Our goal is a density of states near the Fermi level of 0.45 states/eV per atom, within 0.04 states/eV per atom, among 11 crystals that contain cobalt. We run BLYP in SIESTA 5.4.2 on one candidate at a time. The geometries come from an earlier relaxation with PBE.

Each candidate comes with a known mean atomic mass, listed below.

| candidate | mean atomic mass (u) |
|---|---|
| Co2NiSi6 (Immm) | 38.34 |
| Co2NiAg (I4/mmm) | 71.11 |
| Co5NiPd (Cm) | 65.68 |
| TiAlCoNi (P4mm) | 48.12 |
| Fe2CoPd (R3m) | 69.26 |
| FeCo2Ni (I4/mmm) | 58.10 |
| CoRuMo2Si2 (Pmmm) | 68.01 |
| TiCo2RuSi4 (R-3m) | 47.39 |
| Co3Ir2 (Immm) | 112.25 |
| Co2NiRuSi4 (R-3m) | 48.75 |
| Co2PtRuSi4 (R-3m) | 65.79 |

The choice is guided by what earlier results show for crystals that contain cobalt: where the mean atomic mass is higher, the density of states near the Fermi level is mostly higher as well.

The search begins with TiAlCoNi. Its density of states near the Fermi level is 0.86 states/eV per atom.

Since the result is too high, the next candidate should have a lower mean atomic mass. We take Co2NiSi6 (38.34 u) and get 0.22 states/eV per atom.

Fitting a straight line to the last two results gives a mean atomic mass of about 41.85 u. The best match left is TiCo2RuSi4 (47.39 u), which comes out at 0.46 states/eV per atom.

This is the one we were looking for, found after three runs.